Among 12 crystals of space group R-3m, the one sought has a minimum direct gap of 2.173 eV, allowing 0.100 eV. Its minimum direct gap is obtained candidate by candidate with r2SCAN in the unnamed code. Structural relaxation preceded these calculations and was done with PBE.

The table lists the candidates with their known mean atomic masses.

| candidate | mean atomic mass (u) |
|---|---|
| Mg4HgO5 | 38 |
| Zn2Cd3O5 | 55 |
| Mg4Zn3O7 | 29 |
| LiAgF2 | 38 |
| HfTiO4 | 48 |
| Cs4NbBiCl12 | 70 |
| In4SiGe3O14 | 42 |
| Mg4ZnO5 | 24 |
| ZrHfO4 | 56 |
| MgZn3O4 | 36 |
| CuAg3I4 | 112 |
| Mg4CdO5 | 29 |

Earlier results for crystals of space group R-3m show that those with a higher mean atomic mass mostly have a smaller minimum direct gap. This guides the choice among the candidates.

The first candidate is Mg4Zn3O7, with a minimum direct gap of 2.458 eV.

Too high a value calls for a higher mean atomic mass. The candidate MgZn3O4, with 36 u, is calculated next and gives 2.097 eV.

That value meets the target of 2.173 eV, so this crystal is the one looked for.